We look for the strain along [001] under uniaxial stress that gives SiSn3O8 (Cmmm) a minimum direct gap of 2.90 eV, within 0.01 eV, using GLLB-SC calculations in GPAW 26.7.0. The atomic positions and cell shapes were taken from PBE relaxations done beforehand. The available runs cover 0, +1, +2 and +3 % and nothing in between.

We start at 0 % and obtain 2.98 eV. The search began at one boundary of the settings, where the value proved too high. Moving to the only side left, it tries +2 % and finds 2.81 eV. The last two results, joined by a straight line, suggest about +0.9 %. At +1 %, the nearest setting on offer, the value is 2.89 eV. The value meets the target of 2.90 eV within the tolerance. The search is complete after three runs.

Listed below, in order of execution, are the runs that the text has just walked through.

```
strain (%)  minimum direct gap (eV)
0                              2.98
2                              2.81
1                              2.89
```